Among 13 crystals that contain germanium, we look for a minimum direct gap of 3.997 eV within 0.100 eV, calculating one candidate after another with r2SCAN in VASP. Below is the formation energy of each candidate, as obtained in earlier calculations.

```
candidate,formation energy (eV/atom)
ZrGe3Sn2O9 (Cmmm),-1.58
TlGeI3 (Cmcm),-0.62
SiGe3O8 (C2/m),-2.11
SiGe9 (I-4m2),0.01
In2Ge2O7 (C2/m),-1.87
Be2GeSnSb4 (I-4),0.00
Mg4GeSnO8 (P2/m),-2.52
Hf2TiGeO8 (Cm),-3.15
Si3GeO8 (C2/m),-2.64
GeO2 (Pccn),-1.72
Si9Ge (I-4),0.00
MgGeSb2 (Pna2_1),-0.13
Lu3GeN3O2 (Fmm2),-2.06
```

In earlier results for crystals that contain germanium, the formation energy and the minimum direct gap mostly moved in opposite directions, with a higher formation energy matching a smaller minimum direct gap. This informs which candidate comes next.

1. The first result, for Be2GeSnSb4, is 0.483 eV.
2. This is too low, so the next candidate has a lower formation energy: Si3GeO8, with -2.64 eV/atom. It gives 4.823 eV.
3. A linear estimate from the last two results gives a formation energy of about -2.14 eV/atom. The closest remaining candidate is SiGe3O8, at -2.11 eV/atom, which yields 3.114 eV.
4. Linear estimate from the last two results: a formation energy of about -2.38 eV/atom. The nearest remaining candidate, Mg4GeSnO8 at -2.52 eV/atom, gives 3.934 eV.

With this, the crystal that was looked for is found.